**The pressure at which HfTiPb2O6 (Amm2) reaches a given mean nearest-neighbour distance**

For HfTiPb2O6 (Amm2), the mean nearest-neighbour distance should be 2.063 Å, within 0.001 Å. Which pressure gives this? PBE calculations in CP2K are used to find out. The choice of setting is limited to 0, 1.5, 3 and 6 GPa.

Start at 0 GPa. The result is 2.053 Å. Run one used an end setting and came out too low. That leaves settings on one side only. Next is 1.5 GPa, which gives 2.059 Å. From the last two runs, a straight line puts the target at about 2.5 GPa. The nearest setting is 3 GPa. There we get 2.063 Å. The value lies within the tolerance, so we stop.

For reference, the table below shows each run in turn.

| pressure (GPa) | mean nearest-neighbour distance (Å) |
|---|---|
| 0 | 2.053 |
| 1.5 | 2.059 |
| 3 | 2.063 |